# Finding the biaxial strain in its plane that gives HfNbS4 (single layer) the wanted density of states near the Fermi level

Let's find which biaxial strain in its plane brings the density of states near the Fermi level of HfNbS4 (single layer) to 0.37 states/eV per atom, within 0.01 states/eV per atom. The calculations use PBEsol in VASP 6.6.1. The set of possible runs is limited to -2, -1, 0, +1 and +2 %.

The first run, at −1 %, gives 0.35 states/eV per atom. That's under the target, and a single run doesn't show the direction. So we try +1 %, and that gives 0.40 states/eV per atom.

If we draw a straight line through the last two runs, it reaches the target at about −0.2 %. The nearest setting we can use is 0 %, and that gives 0.37 states/eV per atom. This is close enough to the target of 0.37 states/eV per atom, and we can stop.

The runs from the steps above are collected in the table below, in order.

```
strain (%),DOS within 0.2 eV of the Fermi level (states/eV per atom)
-1,0.35
1,0.40
0,0.37
```